**The effective electron mass of TiRuO3 (R3c) as a function of pressure**

The task is to find the pressure at which TiRuO3 (R3c) has an effective electron mass of 1.83 mₑ, to within 0.01 mₑ. The calculations use GLLB-SC in GPAW. These calculations start from structures relaxed with r2SCAN. The choice of settings is limited to 0, 2.5, 5 and 7.5 GPa.

Starting at 0 GPa gives 1.88 mₑ. The first result, taken at an end of the range, was too high. This leaves only one direction open. Running with 5 GPa gives 1.76 mₑ. A straight line through the last two runs reaches the target at about 2.1 GPa. The nearest available setting is 2.5 GPa, which gives 1.83 mₑ. This falls within the tolerance. The search is complete after three runs.